At what biaxial strain in the (001) plane does the volume per atom of WMoO6 (Fm-3m) reach 13.67 Å³, within 0.04 Å³? We answer this with PBEsol+U calculations in VASP. The settings open to us are limited to 0, +1, +2 and +3 %.

The run at +1 % comes out at 13.94 Å³. At this stage the value is too high. Given that stretching a crystal usually gives it more volume, the next setting is 0 %, at 13.69 Å³. That is within the tolerance of the target, so the search stops here.